The aim here is to find the pressure for which Sc (hcp) has a Fermi velocity of 2.486 ×10⁵ m/s, within 0.006 ×10⁵ m/s, using PBEsol calculations in the unnamed code. Runs are limited to 0, 1.5, 3 and 4.5 GPa, and no intermediate settings are available.

At 0 GPa, the starting point, the result is 2.365 ×10⁵ m/s.

At the extreme setting used first, the value was too low. Settings on one side are therefore the only ones left, and 3 GPa was tried next. It gave 2.451 ×10⁵ m/s.

A linear estimate from the last two results places the target near 4.2 GPa. We therefore run at 4.5 GPa, the closest available setting, and obtain 2.487 ×10⁵ m/s.

The target value is thus reached within the tolerance, and the search ends at this point.